**Finding the biaxial strain in the (001) plane that gives Ti3PtSi4 (Pm) a target mean nearest-neighbour distance**

At which biaxial strain in the (001) plane does the mean nearest-neighbour distance of Ti3PtSi4 (Pm) reach 2.479 Å, within 0.002 Å? Calculations with PBEsol in VASP 6.6.1 answer this. The available settings are -1, 0, +1 and +2 %. Runs at other settings are not possible.

At 0 %, the first calculation gives 2.463 Å. It is known that stretching a crystal usually moves its atoms apart. As the value so far is too low, +1 % is chosen next and yields 2.479 Å. The result lies within the tolerance of the target, and the search stops after two runs.